Choice of the strain along [0001] under uniaxial stress for a given density of Zr2InC (P6_3/mmc)

The aim is to find the strain along [0001] under uniaxial stress at which Zr2InC (P6_3/mmc) has a density of 7.221 g/cm³, to within 0.008 g/cm³. Calculations use PBEsol in VASP. The choice of setting is limited to -3, -2, -1 and 0 %.

A first calculation at -2 % yields 7.243 g/cm³.

So far the value is too high. We know that stretching a crystal usually lowers its density. The search therefore moves to -1 % and obtains 7.201 g/cm³. The target of 7.221 g/cm³ lies between the results for -2 % and -1 %, which are neighbouring settings. Neither result is within the tolerance. The closest is -1 %, with 7.201 g/cm³. A straight line between the two results reaches the target at about -1.5 %.